The strain along [1-100] under uniaxial stress at which Ga3InSe3S (P3m1) reaches the band gap I was after

For Ga3InSe3S (P3m1), I searched for the strain along [1-100] under uniaxial stress that sets its band gap to 1.62 eV, within 0.02 eV, using PBE0+D3(BJ)-ATM in the unnamed code. I used crystal structures that had already been relaxed with PBE+D3(BJ). Only the following settings could be computed: 0, +1.5, +3 and +4.5 %.

I started at 0 % and got 2.02 eV. At the edge of the available range, the first setting gives a value above the target. The search is thus restricted to one side. Setting +1.5 % is tried next and yields 1.89 eV. Fitting a straight line to the last two runs points to about +4.6 %. The nearest setting, +4.5 %, gives 1.61 eV. This falls within the tolerance, and I stopped there.

Laid out in one place, and in the order in which they were made, the runs look like this.

| strain (%) | band gap (eV) |
|---|---|
| 0 | 2.02 |
| 1.5 | 1.89 |
| 4.5 | 1.61 |